Among 14 crystals of three elements, which one comes to a minimum direct gap of 1.4 eV, within 0.1 eV? To find out, PBEsol+D3(BJ) calculations are run in VASP, one crystal at a time. Before these calculations, the structures had been relaxed with r2SCAN. For every candidate the mean atomic mass is known in advance. It is given in the table below.

| candidate | structure | mean atomic mass (u) |
|---|---|---|
| BeSnAs2 | I-42d | 69.39 |
| Ga5AsP4 | Imm2 | 54.74 |
| In5AsP4 | Imm2 | 77.29 |
| NaBiTe2 | I4_1/amd | 121.79 |
| LaSO | Cmce | 62.32 |
| GaIn3S6 | R3 | 60.65 |
| AlCuO2 | P6_3/mmc | 30.63 |
| MgZnO2 | Pmmn | 30.42 |
| CaSb2O6 | P-31m | 42.18 |
| La2SO2 | P-3m1 | 68.38 |
| Ca2SiO4 | I4/mmm | 24.61 |
| AlGaSe3 | C2/m | 66.72 |
| SrIn2Se4 | Cccm | 90.45 |
| AgAuF4 | I4/mcm | 63.47 |

In previous results for crystals of three elements, the minimum direct gap is mostly smaller when the mean atomic mass is higher. That trend guides which candidate to try.

1. First calculated: In5AsP4, giving 0.3 eV.
2. The result is too low. We move to a crystal with a lower mean atomic mass, Ga5AsP4 (54.74 u), which gives 1.4 eV.

Since this lies within the tolerance, the search ends with this crystal.